Calculations with HSE06@PBE in GPAW 26.7.0 were run one candidate at a time to find which of 10 crystals of space group C2 that contain oxygen had a band gap of 6.127 eV, within 0.100 eV. The crystal structures had been relaxed beforehand with PBE.

For all candidates, the mean atomic mass was available in advance, as listed in the following table.

| candidate | mean atomic mass (u) |
|---|---|
| SiSn2CO8 | 33.8 |
| Au2BiAsO8 | 67.2 |
| MgHfTa2O8 | 57.7 |
| HfSiGe2O8 | 40.0 |
| LuYSi2O7 | 39.3 |
| Sb2AsPO10 | 36.4 |
| Si4GeC3O16 | 19.9 |
| SiO2 | 20.0 |
| YInSi2O7 | 33.8 |
| Li4ZrHfO6 | 32.8 |

Previous results for crystals of space group C2 that contain oxygen pointed to a smaller band gap in those with a higher mean atomic mass, and this served as the guide for the search.

1. The calculation for the first candidate, YInSi2O7, gave 5.227 eV.
2. That was too low, so a crystal with a lower mean atomic mass came next: SiO2, whose mean atomic mass was 20.0 u. It gave 7.473 eV.
3. From the last two results, a linear estimate pointed to a mean atomic mass of about 28.3 u. Among the remaining candidates, Li4ZrHfO6 was closest, with 32.8 u, and its result was 6.030 eV.

With this result close enough to 6.127 eV, the search among the crystals was complete.